**Finding a crystal with a given band gap among crystals that contain germanium**

The target is a band gap of 3.1 eV, with a tolerance of 0.1 eV. There are 9 crystals that contain germanium to choose from. We calculate them one at a time, with PBE0@PBE in GPAW. Before these calculations, the structures were relaxed. The method used for that step was r2SCAN+rVV10.

We already know the mean atomic mass of each candidate. They are shown in the table below.

| candidate | structure | mean atomic mass (u) |
|---|---|---|
| GeBi2Sb2Se7 | P3m1 | 107.2 |
| MgZrGe2O5 | P3m1 | 37.9 |
| Sr2GeSnF8 | P4mm | 43.2 |
| Ge7SnSe8 | Cm | 78.7 |
| Ge3SnTeSe3 | Pm | 87.6 |
| MgHfGe2O5 | P3m1 | 47.6 |
| Ge4TeSe2S | Cm | 76.0 |
| GeH | P-3m1 | 36.8 |
| GeSn2Se3S3 | Cm | 71.5 |

Here is a useful pattern from earlier results. Among crystals that contain germanium, the band gap is mostly smaller when the mean atomic mass is higher. This guides the search.

We start with Ge7SnSe8. The calculation gives 2.1 eV.

The result is below what we want. We turn to GeSn2Se3S3, which has a lower mean atomic mass of 71.5 u. Its calculation gives 1.9 eV.

The result for GeSn2Se3S3 is a surprise. It lies further from the target, although the mean atomic mass suggested otherwise. The mean atomic mass is not the only factor. The search continues. To bring the value up, we take MgHfGe2O5, a crystal with a lower mean atomic mass of 47.6 u. The result is 3.1 eV.

This crystal fits. The search is over.